### Identifying, among crystals that contain indium, a crystal with the required minimum direct gap

Among 12 crystals that contain indium, we seek one whose minimum direct gap is 2.40 eV within 0.06 eV, calculating candidates one by one with AM05 in SIESTA 5.4.2. The crystal structures had previously been relaxed with PBEsol. The following table lists the known mean atomic mass of all candidates.

```
candidate          mean atomic mass (u)
InAuS3 (Cc)                        81.6
AlGa3In2N6 (P3m1)                  45.8
In2O3 (R-3c)                       55.5
AlGaIn2O6 (R3)                     42.2
AlInO3 (R3c)                       38.0
YSc3InN5 (R3m)                     40.9
Sc2InN3 (P4/mmm)                   41.1
InHO2 (Pmn2_1)                     37.0
ScAlInN3 (Imm2)                    38.1
AlGa2InO6 (R3)                     37.7
InPS4 (I-4)                        45.7
Al2In2As3P (Pmm2)                  67.4
```

In earlier results for crystals that contain indium, the mean atomic masses and minimum direct gaps have mostly moved in opposite directions, a higher mean atomic mass usually meaning a smaller minimum direct gap. The selection follows this pattern.

Starting with Al2In2As3P, one obtains a minimum direct gap of 1.07 eV.

As the result falls short of the target, the next candidate should have a lower mean atomic mass. InPS4, with 45.7 u, yields 2.41 eV.

As the value lies within the tolerance of the target, this crystal is the one sought, found after two runs.